Finding a chosen density among crystals of three elements

Among 15 crystals of three elements, one is wanted with a density of 12.13 g/cm³, give or take 0.30 g/cm³. The density comes from HISS calculations in the unnamed plane-wave code, run for one candidate at a time. The table below gives the known mean atomic mass for each candidate.

```
candidate	mean atomic mass (u)
LaSnO (P4/nmm)	91
FeCo2Ge (Heusler)	62
B2AsP (P-4m2)	32
Hf5NbB4 (P4/m)	103
CaCuP (P6_3/mmc)	45
TaNbW2 (Heusler)	160
LuGaO3 (R-3c)	59
Y3AlO (Pm-3m)	62
LuVO4 (I4_1/amd)	48
Nb2Co3Mo (R-3m)	76
Mg2Sc6N (Fm-3m)	37
LiLaO2 (P6_3/mmc)	44
Ga2AsN (Cm)	57
KNbO3 (R3m)	36
Lu2BiN (P4/nmm)	143
```

Earlier results for crystals of three elements show that those with a higher mean atomic mass mostly have a higher density, which helps guide the choice.

First up is B2AsP, with a result of 4.27 g/cm³. Since the result is below the target, a crystal with a higher mean atomic mass comes next. Hf5NbB4, at 103 u, gives 11.97 g/cm³. That is close enough to 12.13 g/cm³, which makes this the crystal the search was after.